## The pressure needed for a chosen Fermi velocity in TaAgRu2 (Heusler)

Target: a Fermi velocity of 2.91 ×10⁵ m/s for TaAgRu2 (Heusler), with a tolerance of 0.02 ×10⁵ m/s. We vary the pressure and calculate each case with PBE in SIESTA 5.4.2. The available runs are at 0, 5, 10, 15 and 20 GPa only.

We start at 0 GPa and get 2.84 ×10⁵ m/s. The first run used a setting at the end of the range. Its result was too low. Only settings on one side remain. The next run uses 10 GPa. It gives 3.01 ×10⁵ m/s. A straight line through the last two runs reaches the target at about 4.1 GPa. The nearest available setting is 5 GPa, and it gives 2.92 ×10⁵ m/s. That lands within the tolerance around the target 2.91 ×10⁵ m/s, and we stop.

All the runs so far appear below, from first to last.

| pressure (GPa) | mean Fermi velocity (×10⁵ m/s) |
|---|---|
| 0 | 2.84 |
| 10 | 3.01 |
| 5 | 2.92 |